At which biaxial strain in the (0001) plane does the volume per atom of Li2HCl (R-3m) reach 13.433 Å³, within 0.030 Å³? Calculations with PBEsol in GPAW answer this. No setting other than 0, +1, +2 and +3 % can be run.

First result: 13.027 Å³, at +1 %. So far the result is too low, and stretching a crystal usually gives it more volume. The search therefore moves to +3 %, with 13.437 Å³. After two runs, +3 % gives 13.437 Å³, which meets the target. By interpolation, the value 13.433 Å³ itself lies at about +2.98 %.